The question is at which biaxial strain in the (001) plane the density of Hf3Te2 (I4/mmm) reaches 9.94 g/cm³. A tolerance of 0.02 g/cm³ is allowed. Calculations with rVV10 in the unnamed plane-wave code answer it. The search is limited to the settings -1.2, 0, +1.2 and +2.4 %.

At 0 %, the first run yields 10.26 g/cm³.

The value so far is too high. We know that stretching a crystal usually lowers its density. The next setting is therefore +1.2 %. It gives 10.10 g/cm³.

Draw a straight line through the last two points. It meets the target near +2.4 %. At +2.4 %, the closest setting, we get 9.95 g/cm³.

That lies within the tolerance. The search took three runs.